# Which of the crystals that contain tin has the wanted density

We look for a crystal with a density of 5.6 g/cm³ within 0.1 g/cm³ among 8 crystals that contain tin. Each candidate gets its own MACE-MPA-0 calculation in MACE.

For each candidate, the mean atomic mass is already known:

| candidate | structure | mean atomic mass (u) |
|---|---|---|
| CaLa2SnO6 | P2_1/c | 53.3 |
| Zr3Sn3N8 | Imm2 | 53.0 |
| Si2GeSnC2 | P3m1 | 45.3 |
| SrAl2SnO6 | R32 | 35.6 |
| Cd2Sn3O8 | C2/m | 54.5 |
| KYSn2O6 | Amm2 | 46.1 |
| HfSnTe4 | I-4 | 134.6 |
| CoAg2Sn | Pm | 98.3 |

Earlier results for crystals that contain tin show that those with a higher mean atomic mass mostly have a higher density. We use this to guide the choice.

We start with SrAl2SnO6, which gives 5.4 g/cm³. The result falls short of the target. Next comes KYSn2O6, whose mean atomic mass is higher at 46.1 u, and it yields 5.6 g/cm³. The result satisfies the target 5.6 g/cm³, so the search ends here. It takes two runs.